At which pressure does the volume per atom of InNiCu (P3m1) reach 13.25 Å³, within 0.07 Å³? This is answered with SevenNet-0 calculations in SevenNet 0.13.0. Possible runs are restricted to the settings 0, 5, 10 and 15 GPa.

The first run, at 0 GPa, gives 14.57 Å³. The value so far is too high. Since pressure lowers the volume per atom, the next setting should lie on the side that corrects this, so the next run uses 5 GPa. It gives 13.99 Å³. A straight line through the last two runs reaches the target at about 11.4 GPa. The nearest available setting is 10 GPa, which gives 13.56 Å³. From the last two results, a straight line meets the target at roughly 13.6 GPa. The run at 15 GPa, the closest available, gives 13.22 Å³. The result falls within the tolerance. No further runs are needed.

Below is the full list of runs, in the same order as they were made.

```
pressure (GPa)  volume per atom (Å³)
0                              14.57
5                              13.99
10                             13.56
15                             13.22
```